Finding a given volume per atom among crystals of space group R-3m that contain sulfur

The volume per atom of 16 crystals of space group R-3m that contain sulfur is calculated one by one with PET-MAD-S 1.6 (UPET 0.3.1) until one reaches 27.45 Å³ within 0.40 Å³.

Listed below: candidates and mean atomic mass (known beforehand).

\begin{tabular}{lr}
\hline
candidate & mean atomic mass (u) \\
\hline
In2TeS & 97.32 \\
KBiS2 & 78.05 \\
BeAu4S6 & 89.93 \\
Hg2SeS & 128.05 \\
Rb4TeS & 83.59 \\
Zn2SeS & 60.45 \\
Ni3Sn2S2 & 68.23 \\
Cd2TeS & 96.12 \\
Cd4SeS3 & 78.10 \\
MgAu4S6 & 91.32 \\
NaInS2 & 50.48 \\
HgPbS2 & 117.98 \\
Mg5TeS4 & 37.74 \\
Cd2SeS & 83.96 \\
Ti3PtS8 & 49.60 \\
Pb5SeS4 & 124.32 \\
\hline
\end{tabular}

Earlier results for crystals of space group R-3m that contain sulfur show that a higher mean atomic mass mostly goes with a larger volume per atom. This guides the choice of candidates here.

Cd2SeS first. Result 21.52 Å³. Below target, so higher mean atomic mass next: In2TeS, mean atomic mass 97.32 u, gives 26.30 Å³. This is too low, so the next candidate has a higher mean atomic mass: Pb5SeS4, with 124.32 u. It gives 27.31 Å³. That meets the target of 27.45 Å³, so this crystal is the one looked for. Stopped after three runs.